The question is at which strain along [001] under uniaxial stress the mean nearest-neighbour distance of Zn2CrFe (P4/mmm) equals 2.6088 Å, to within 0.0009 Å. It is answered by PBE calculations carried out in VASP 6.6.1. Runs are available only at the following settings: -1.6, -0.8, 0, +0.8 and +1.6 %.

The first run is made at 0 % and gives 2.6130 Å. As stretching a crystal usually moves its atoms apart, a value that is too high indicates on which side to continue. The next run uses -1.6 % and yields 2.6041 Å. A straight line through the two most recent results crosses the target at approximately -0.76 %. Calculated at -0.8 %: 2.6084 Å. The tolerance is met. No further runs are made.